I am looking for the pressure at which the mean nearest-neighbour distance of TaSbO5 (I4mm) comes to 1.8920 Å (within 0.0010 Å), using SevenNet-0 in SevenNet. I have set up calculations at 0, 1.5, 3, 4.5 and 6 GPa only. Settings between these values are not possible.

My first calculation was at 0 GPa. The result is 1.9110 Å. The value so far was too high. Since pressure usually brings the atoms closer together, I moved to 3 GPa, on the side this points to, and obtained 1.8985 Å. Drawing a straight line through the last two results, I estimate the target at roughly 4.6 GPa. I ran the closest available setting, 4.5 GPa, and got 1.8924 Å. This result lies within the tolerance, and I ended the search at this point.

For reference, here are the runs from this report in the order in which I carried them out.

```
pressure (GPa)  mean nearest-neighbour distance (Å)
0                                            1.9110
3                                            1.8985
4.5                                          1.8924
```